The aim is to find the share of Al replaced by In that gives GaAlN2 (P3m1) a lattice parameter a of 3.304 Å, within 0.010 Å. This is worked out with a series of calculations using WC in SIESTA. Results can be obtained for 0, 33.3, 66.7 and 100 % and nothing in between.

A first calculation at 33.3 % yields 3.228 Å. It is too low so far, but one run alone cannot tell us which way to move. A second run at 0 % gives 3.155 Å. Drawing a straight line through the last two results puts the target near 68 %. We take 66.7 %, the closest setting on offer, and get 3.304 Å. This is close enough to the target of 3.304 Å, and the search stops.